Which of 8 crystals that contain strontium has a density of states near the Fermi level of 0.462 states/eV per atom, within 0.020 states/eV per atom? To find out, the density of states near the Fermi level was calculated for one candidate after another with WC in Quantum ESPRESSO. All structures had first been relaxed with PBE, and these relaxed structures were then used for the calculations.

The following table lists the known mean atomic mass of each candidate.

```
candidate   structure  mean atomic mass (u)
Sr2MgIrO6       Fm-3m                    49
Sr2ScVO6       P4/mmm                    37
Sr2RuSnO6        I4/m                    49
Sr2TiNbO6      P4/mmm                    41
Sr2MgReO6       Fm-3m                    48
SrRuSO2        P4/mmm                    51
Sr2MgReSe6      Fm-3m                    86
Sr2RuS2O2        Imm2                    53
```

Among crystals that contain strontium, previous results show that the density of states near the Fermi level is mostly higher where the mean atomic mass is higher, so the choice was guided by the mean atomic mass.

The first candidate is Sr2ScVO6, and its density of states near the Fermi level comes out as 0.109 states/eV per atom. The value is below the target, so the next candidate has a higher mean atomic mass. This is Sr2RuS2O2 (53 u), which gives 0.449 states/eV per atom. The result is within the tolerance of the target, which means this is the crystal being looked for. The search took two runs.